Locating a crystal with a set maximum zone-centre phonon frequency without LO shift among crystals of two elements

The maximum zone-centre phonon frequency without LO shift of 14 crystals of two elements is calculated one candidate at a time, with SevenNet-0 in SevenNet 0.13.0, until one reaches 193 cm⁻¹ within 10 cm⁻¹.

The following table gives the known mean atomic mass of each candidate.

```
candidate     structure  mean atomic mass (u)
Li2Mg       cubic Laves                  12.7
NbP             WC type                  61.9
ZrZn3        Cu3Au type                  71.8
Co3Pd              Imm2                  70.8
MoN           rock salt                  55.0
CoAg2         CdI2 type                  91.6
AgRu             P4/mmm                 104.5
TiN         zinc blende                  30.9
ScP           rock salt                  38.0
FePt          CsCl type                 125.5
LiGa2            P6/mmm                  48.8
Rb2S       antifluorite                  67.7
MgAg               P3m1                  66.1
Zr3Hf             P-6m2                 113.0
```

Within crystals of two elements, earlier results show mean atomic mass and maximum zone-centre phonon frequency without LO shift mostly moving in opposite directions, a higher mean atomic mass with a lower maximum zone-centre phonon frequency without LO shift. This guides the search.

FePt is calculated first and gives 163 cm⁻¹. The value falls short of the target, so the next candidate has a lower mean atomic mass. Zr3Hf, at 113.0 u, gives 101 cm⁻¹. Against the rule of thumb, Zr3Hf moved the result away from the target. The mean atomic mass does not decide alone. Since the value is too low, the search moves to a lower mean atomic mass. CoAg2, with 91.6 u, gives 199 cm⁻¹. This is within the tolerance, and the search stops at this crystal after three runs.